For Pt9Re (P-6m2), the aim is a mean nearest-neighbour distance of 2.6909 Å, within 0.0010 Å. The pressure is varied, and each setting is calculated with LDA in GPAW 26.7.0. Runs can be carried out at 0, 3, 6 and 12 GPa, and at no other setting.

A first run at 3 GPa gives 2.6976 Å. The value so far is too high. It is known that pressure usually brings the atoms closer together. The next run therefore uses 6 GPa, which gives 2.6906 Å. With this value the target is reached within the tolerance. The search is complete.